Search among 8 crystals that contain cadmium for a maximum zone-centre phonon frequency without LO shift of 168 cm⁻¹, within 20 cm⁻¹. Each candidate is calculated separately with MACE-MPA-0, using MACE. From earlier calculations, the volume per atom of every candidate is known. The values are:

| candidate | structure | volume per atom (Å³) |
|---|---|---|
| Cd2TeSe | P4/mmm | 26.42 |
| Ti4CdP4S | I4/mmm | 19.28 |
| MnCd2SiO6 | Fm-3m | 10.20 |
| Cd5PbTe5Se | P3m1 | 37.62 |
| Cd2TeS | P4/mmm | 25.08 |
| NaCdAgSiS4 | I-4 | 23.98 |
| SrLi8CdB4O12 | P2/m | 10.70 |
| Hf4ZnCdO10 | Amm2 | 14.31 |

For crystals that contain cadmium, earlier results indicate that the maximum zone-centre phonon frequency without LO shift is mostly lower where the volume per atom is larger. The choice of candidates follows this trend.

NaCdAgSiS4 is calculated first and gives 467 cm⁻¹.

Too high. Next is a crystal with a larger volume per atom, namely Cd2TeSe (26.42 Å³), which gives 122 cm⁻¹.

Linear estimate: volume per atom about 26.09 Å³. Nearest remaining candidate: Cd2TeS, 25.08 Å³. Result: 151 cm⁻¹.

This is the crystal that was looked for. The search took three runs.